The task is to find the biaxial strain in the (0001) plane at which the mean nearest-neighbour distance of Ti2CN (R-3m) reaches 2.1541 Å, within 0.0020 Å. Calculations with PBE in GPAW 26.7.0 answer this. Calculations are available only at 0, +1, +2 and +3 %.

A first calculation at 0 % yields 2.1436 Å.

A result that is too low calls for a change of setting. The change is chosen because stretching a crystal usually moves its atoms apart. +1 % is taken next. It yields 2.1544 Å. This value is close enough to the target. The search is complete.